For Na6MnCl8 (Fm-3m), the share of Na replaced by K giving a lattice parameter a of 12.29 Å, to within 0.03 Å, was sought through a series of calculations with PET-OMat-S in UPET. Calculations could be carried out only at 0, 33.3, 66.7, 83.3 and 100 %.

A first calculation at 66.7 % yielded 12.23 Å. The result was too low, and by itself it could not show the direction to take. A run at 33.3 % followed and gave 11.84 Å. With the change in the wrong direction, the search went to the other side, to 100 %. The result was 12.55 Å. The straight line through the two most recent results crossed the target near 76 %. At 83.3 %, the nearest available setting, the result was 12.37 Å. No setting met the tolerance. The target of 12.29 Å fell between the results for the neighbouring settings 66.7 % and 83.3 %, yet both missed it. 66.7 % came closest, at 12.23 Å. Linear interpolation between the two placed the target at about 74 %.